# Search among crystals of space group C2/m for a given bulk modulus

Which of the 12 crystals of space group C2/m has a bulk modulus of 68 GPa, within 8 GPa, is found by calculating candidates in turn with MACE-MPA-0 in MACE 0.3.16. For each candidate, the volume per atom is already available from previous calculations:

| candidate | volume per atom (Å³) |
|---|---|
| Co3Pt2 | 13.1 |
| TaNbSe5 | 28.3 |
| Ba2TaBiO6 | 16.3 |
| Zr2HfMoS8 | 22.3 |
| Ca2LaTaO6 | 14.6 |
| V3Ni8Mo | 11.7 |
| Mn3CrO8 | 9.8 |
| LaLuS3 | 24.8 |
| AlGa2Au3O6 | 12.2 |
| In4PIO4 | 19.6 |
| ZrAl5C6 | 10.6 |
| NaAg4Br5 | 25.6 |

In earlier results for crystals of space group C2/m, the volume per atom and the bulk modulus mostly move in opposite directions: a larger volume per atom, a lower bulk modulus. This trend guides the search among the candidates. First candidate: V3Ni8Mo, with 223 GPa. To lower the result, NaAg4Br5 is taken next, with a larger volume per atom of 25.6 Å³. It gives 34 GPa. A straight line through the last two results puts the target at a volume per atom of about 23.1 Å³. Of the remaining candidates, Zr2HfMoS8 comes nearest (22.3 Å³). It gives 36 GPa. Too low, so a smaller volume per atom is chosen: In4PIO4, at 19.6 Å³. Result: 66 GPa. The tolerance is met, and the search ends with this crystal.